This brief records a search for the pressure that brings the density of TiNbCu2 (Pmm2) to 7.563 g/cm³, to within 0.020 g/cm³, using PBE as implemented in GPAW. The runs were restricted to 0, 2, 4 and 8 GPa, and no other settings can be evaluated.

A first calculation is made at 0 GPa, with the result 7.440 g/cm³.

At this stage the result is too low. It is known that pressure raises the density. The search therefore moves to 4 GPa, where the value is 7.658 g/cm³.

From the last two runs, a linear estimate puts the target at approximately 2.3 GPa. The nearest setting that can be used is 2 GPa, which gives 7.552 g/cm³.

With 7.552 g/cm³ at 2 GPa, the requirement is satisfied. In all, three runs were made.

For reference, every run from the preceding account is given below in the sequence in which it was made.

| pressure (GPa) | density (g/cm³) |
|---|---|
| 0 | 7.440 |
| 4 | 7.658 |
| 2 | 7.552 |